Question: at which biaxial strain in the (0001) plane does the minimum direct gap of LiYPCl (R3m) reach 2.28 eV, within 0.01 eV? We answer this with LDA calculations in FLEUR. The crystal structures were relaxed beforehand with PBE+D3(BJ). The list of possible settings is fixed: 0, +0.75, +1.5 and +2.25 %. Runs at other settings are not possible.

Run 1 is at +2.25 % and gives 2.30 eV. The opening run used one end of the settings. Its value is above what we want. Only the settings on one side can help now. With +0.75 %, the result is 2.23 eV. From a linear estimate, the target lies at about +1.82 %. We pick +1.5 %, the nearest available setting, and get 2.28 eV. That is within the tolerance of the target. The search ends here.